## Selecting by density among crystals that contain copper

The task is to identify, from 14 crystals that contain copper, a crystal whose density equals 8.54 g/cm³ within 0.20 g/cm³. I proceed candidate by candidate, calculating the density with PBEsol in VASP.

The following table shows the mean atomic mass for each candidate, known in advance.

| candidate | mean atomic mass (u) |
|---|---|
| Cu5IrWMo (Amm2) | 98.72 |
| La4Cu2AgAuSe8 (P2) | 101.21 |
| Nb2Cu (P4/mmm) | 83.12 |
| Co2CuO4 (spinel) | 35.06 |
| GaCoCuSb (Pmc2_1) | 78.49 |
| CuPt8 (I4/mmm) | 180.47 |
| Al4NiCu2Ir (Pmm2) | 60.74 |
| Al5CuWMo (P4/mmm) | 59.78 |
| CdCu2GeO4 (I4mm) | 47.02 |
| InCu (P4/mmm) | 89.18 |
| NiCu2Ag3Sn2 (Pmm2) | 93.35 |
| Co3Ni4Cu (P3m1) | 59.39 |
| Fe2Co2Ni7Cu (P-4m2) | 58.66 |
| InCuSnO4 (Pmc2_1) | 51.58 |

To choose among the candidates, I rely on a trend seen in earlier results for crystals that contain copper: where the mean atomic mass is higher, the density is mostly higher as well. The search starts with InCuSnO4. Its density is 7.20 g/cm³. This is too low, so I turned to a crystal with a higher mean atomic mass: Al4NiCu2Ir, whose mean atomic mass is 60.74 u. It gives 7.89 g/cm³. The straight line through the previous two points meets the target at a mean atomic mass near 69.37 u. I chose GaCoCuSb, at 78.49 u, as the nearest remaining candidate and found 8.61 g/cm³. The search is over: this is the crystal that meets the target of 8.54 g/cm³.